Which strain along [0001] under uniaxial stress brings the uniaxial stress of MnCO3 (R-3c) to 0.83 GPa? We accept results within 0.20 GPa. Each run is done with VASP at the r2SCAN level. Runs can be done at -2, -1, +1 and +2 % and nowhere else. Any answer has to come from one of these settings.

The search begins at +2 %, with a result of 1.80 GPa. The search stands at a value that is too high. It is known that more stretching needs more tensile stress. Following that, the next setting is +1 %. It gives 0.91 GPa. This matches 0.83 GPa within the tolerance. No further runs are needed.